Data on crystals of space group Fm-3m: selection by effective electron mass

A crystal with an effective electron mass of 0.307 mₑ, to within 0.010 mₑ, is to be found among 12 crystals of space group Fm-3m. Each candidate is calculated in turn with LAK in VASP 6.6.1. Prior to these calculations, all structures were relaxed with r2SCAN.

Values of the band gap from earlier calculations are given below for all candidates.

```
candidate   band gap (eV)
KSn2BiO6              1.8
K3MoF6                2.1
K3MoI6                2.3
K2GeBr6               1.1
Na2AgSbBr6            1.2
Rb2AgSbBr6            1.3
K2ScAuCl6             2.5
K2AgSbBr6             1.3
BaSrHf2O6             4.5
K2InAuCl6             0.3
Li2AgSbBr6            1.2
Cs2AgSbBr6            1.3
```

The choice was guided by earlier results for crystals of space group Fm-3m, in which the effective electron mass is mostly larger where the band gap is larger.

For the first candidate, Cs2AgSbBr6, a value of 0.290 mₑ is found. Since the value is too low, a candidate with a larger band gap is chosen. KSn2BiO6 (1.8 eV) gives 0.306 mₑ. The target of 0.307 mₑ is matched within the tolerance by this crystal, and the search was closed after two runs.